**Finding a target bulk modulus among crystals of space group C2/m**

Calculations with PET-MAD-S 1.6 in UPET, done one candidate at a time, were used to find which of 13 crystals of space group C2/m has a bulk modulus of 24 GPa, within 6 GPa.

Earlier calculations give the following volumes per atom for the candidates:

```
candidate	volume per atom (Å³)
SiSn3Se8	25.410
LuZrAu4	19.248
Ba4ScNbSe8	30.587
ReGe2	16.207
BaW2S6	25.398
NaCu3S2	16.404
Hf4CdPt	20.300
Ta2I	21.435
HfNb2MoC4	11.245
Sc4AlN5	10.700
Ga6SbPSe4	20.237
K2SiPbTe4	33.587
Ti2W3	16.047
```

In crystals of space group C2/m, the volume per atom and bulk modulus have mostly moved in opposite directions in earlier results: a larger volume per atom, a lower bulk modulus. That is used to pick the next candidate.

I started with Hf4CdPt. Result: 120 GPa. That is above target. Next is Ba4ScNbSe8, with a larger volume per atom of 30.587 Å³. Result: 47 GPa. Above target, so the next candidate has a larger volume per atom: K2SiPbTe4 at 33.587 Å³. It gives 28 GPa. This crystal meets the target within the tolerance. Total: three runs.